**Matching the lattice parameter c of CdSe (wurtzite) to a goal through the share of Cd replaced by Zn**

At what share of Cd replaced by Zn does the lattice parameter c of CdSe (wurtzite) come to 7.010 Å, within 0.004 Å? Calculations with PBEsol in the unnamed code answer this. The available settings are limited to 0, 4.17, 6.25 and 12.5 %.

We start at 0 % and get 7.021 Å.
The first run already used a setting at one end of the range, and its result came out too high. That leaves only the settings on one side, so the next run uses 6.25 %, which gives 6.991 Å.
A linear estimate from the last two runs points to about 2.3 %. The nearest setting we can use is 4.17 %, and it gives 7.001 Å.
Between the neighbouring settings 0 % and 4.17 %, the results bracket the target of 7.010 Å, but neither lies within the tolerance. So no available setting works here. The nearest is 4.17 %, giving 7.001 Å, and a straight line between the two results suggests the target would be met at about 2.3 %.

All the runs from this section are collected in the following table, in the order in which they were done.

| share replaced (%) | c (Å) |
|---|---|
| 0 | 7.021 |
| 6.25 | 6.991 |
| 4.17 | 7.001 |